### Finding a crystal with a chosen volume per atom among crystals that contain bismuth

Here we search 13 crystals that contain bismuth for a volume per atom of 19.74 Å³ within 0.80 Å³. We run PBEsol calculations in SIESTA, one candidate after the other.

To guide the search we use the mean atomic mass, already known for each candidate and listed below.

| candidate | mean atomic mass (u) |
|---|---|
| CuBi (rock salt) | 136.3 |
| AlHgBiTe4 (I-4) | 135.3 |
| LiSn2BiO6 (R3) | 54.9 |
| BiPO4 (Cmcm) | 50.7 |
| PdBi (P2_1/c) | 157.7 |
| AgBiO2 (P6_3/mmc) | 87.2 |
| Li6BiP (P-6m2) | 35.2 |
| BiSbSeO2 (Cmmm) | 88.3 |
| CaMgMn2Bi4 (Pmm2) | 126.3 |
| Cu5AuSn4Bi2 (Cm) | 117.3 |
| GeBi2Te4 (I-4m2) | 143.0 |
| ScBi (rock salt) | 127.0 |
| TaBiO4 (Cmmm) | 75.7 |

We can use what is known about crystals that contain bismuth. In earlier results, those with a higher mean atomic mass mostly had a larger volume per atom, and we choose the next candidate accordingly.

For GeBi2Te4, our first candidate, the calculation gives 32.64 Å³. The result is above the target, so the next candidate should have a lower mean atomic mass. We take TaBiO4, whose mean atomic mass is 75.7 u, and get 14.21 Å³. Drawing a straight line through the two latest results, we expect the target at a mean atomic mass of about 95.9 u. We take BiSbSeO2, at 88.3 u, and obtain 18.00 Å³. We fell short, so next comes Cu5AuSn4Bi2, whose mean atomic mass of 117.3 u is higher. Its result is 20.20 Å³. That is within the tolerance, so this crystal is the one we wanted.